Which share of P replaced by As gives MoP (WC type) a lattice parameter a of 3.22 Å? A result within 0.01 Å counts as a hit. Runs are made with MS0 in VASP. The calculations can be done only at 0, 33.3, 66.7 and 100 %.

At 100 %, the first run gives 3.32 Å. The first run sits at one end of the available settings. Its value is too high. Settings on one side remain to be tried. Next comes 33.3 %, with a result of 3.26 Å.

The step went in the right direction. It was not large enough. At 0 % we get 3.22 Å. The tolerance is met. The search took three runs in total.

The following table summarizes each run from the steps above. Rows appear in the order of the calculations.

<table>
<tr><th>share replaced (%)</th><th>a (Å)</th></tr>
<tr><td>100</td><td>3.32</td></tr>
<tr><td>33.3</td><td>3.26</td></tr>
<tr><td>0</td><td>3.22</td></tr>
</table>